Which of these 12 crystals of space group R-3 reaches a volume per atom of 18.664 Å³ within 0.400 Å³? Running them in turn with GFN1-xTB in tblite 0.8.0. Candidates and their mean atomic mass, known in advance:

```
candidate  mean atomic mass (u)
C                         12.01
TlMo6S8                   69.10
AgMo6S8                   62.67
LiMo6S8                   55.94
ScGa3O6                   35.01
Mo6SbS8                   63.60
Ga2O3                     37.49
InMo6S8                   63.13
Mo6SbSe8                  88.62
TlMo6Se8                  94.12
LiW6Se8                  116.12
CaMo6S8                   58.15
```

Among crystals of space group R-3, earlier results link a higher mean atomic mass to a larger volume per atom in most cases. The choice follows this.

1. First calculation, Ga2O3: 10.764 Å³.
2. Under target, so higher mean atomic mass next. Candidate Mo6SbSe8, mean atomic mass 88.62 u. Result: 21.070 Å³.
3. Linear estimate for mean atomic mass: 76.68 u. TlMo6S8 is closest among those left, with 69.10 u. Value 20.344 Å³.
4. Too high. Next comes CaMo6S8, whose mean atomic mass is lower at 58.15 u. Its result is 17.704 Å³.
5. From the last two results, a straight line points to a mean atomic mass of about 62.13 u. Ran AgMo6S8 (62.67 u): 19.040 Å³.

That matches the target of 18.664 Å³. This is the crystal we looked for.